### Finding the pressure that gives MgZn2CdO4 (P3m1) the wanted lattice parameter c

Our question is this: which pressure brings the lattice parameter c of MgZn2CdO4 (P3m1) to 10.6562 Å, to within 0.0100 Å? To find out, we run calculations with LDA in VASP 6.6.1. We can only run the calculations at the following settings: 0, 4, 8 and 16 GPa. Values in between are not available.

We start at 0 GPa and get 10.7323 Å. So far the value is too high. Here some physics helps: pressure usually shortens the lattice parameters. Following that, we try 8 GPa and get 10.6037 Å. A linear estimate based on the last two runs points to about 4.7 GPa. At 4 GPa, the nearest available setting, the result is 10.6617 Å. We have hit the target of 10.6562 Å closely enough, so no more runs are needed. In total the search took three runs.